Search over uniaxial strain along z for a chosen width of the top valence band of CdS (wurtzite)

This section looks for the uniaxial strain along z that gives CdS (wurtzite) a width of the top valence band of 1.90 eV, within 0.01 eV. All runs use LDA in the unnamed plane-wave code. Calculations are available only at -3, -2.4, -1.8, -1.2, -0.6 and 0 %.

Run 1 is at -1.8 % and gives 1.92 eV. The target is lower than this. To learn which way to go, a second run is made at -0.6 %. It yields 1.88 eV.

By a straight line through the last two results, the target lies at about -1.20 %. Of the available settings, -1.2 % is nearest. It yields 1.90 eV. This is within the tolerance. The search ends here.